Finding the pressure at which Ta3NbS10 (P4mm) reaches a target volume per atom

For Ta3NbS10 (P4mm), which pressure brings the volume per atom to 33.1 Å³, within 0.1 Å³? We calculate it with PBE, using Quantum ESPRESSO 7.5. The available runs are at 0, 1, 2 and 4 GPa only.

At 0 GPa the result is 34.4 Å³. So far the result is too high. The physics helps here: pressure lowers the volume per atom. Following that, we run 1 GPa and obtain 33.8 Å³. A linear estimate through the last two runs points to about 2.2 GPa. We run the nearest setting, 2 GPa, and obtain 33.1 Å³. The result matches 33.1 Å³ within the tolerance, which ends the search after three runs.